Setting the strain normal to the plane of Ta (bcc) by biaxial strain in the (001) plane

Using CP2K at the PBE level, we searched for the biaxial strain in the (001) plane giving Ta (bcc) a strain normal to the plane of 2.5 %, within 0.2 %. Calculations can only be run at the following settings: -2, -1, +1 and +2 %.

Starting at +2 %, we obtain −2.3 %. The value so far is too low. Since a crystal that is stretched in a plane usually gets thinner across it, the next run uses −1 %, which gives 1.2 %. From the last two runs, a linear estimate gives roughly −2.1 %. The run at −2 %, the closest available, yields 2.5 %. With 2.5 % at −2 %, the target of 2.5 % is met after three runs.